Uniaxial stress of CdO (wurtzite) as a function of strain along [11-20] under uniaxial stress

Task: find the strain along [11-20] under uniaxial stress at which CdO (wurtzite) has a uniaxial stress of 0.4 GPa, within 0.1 GPa. The runs use PBEsol in VASP 6.6.1. Runs are possible only at -2, -1, +1 and +2 %.

The calculation at -1 % comes first. It gives -0.5 GPa. So far the value is too low. Since more stretching needs more tensile stress, we move to +1 %. The result is 0.4 GPa. This meets the target. At +1 % the value is 0.4 GPa.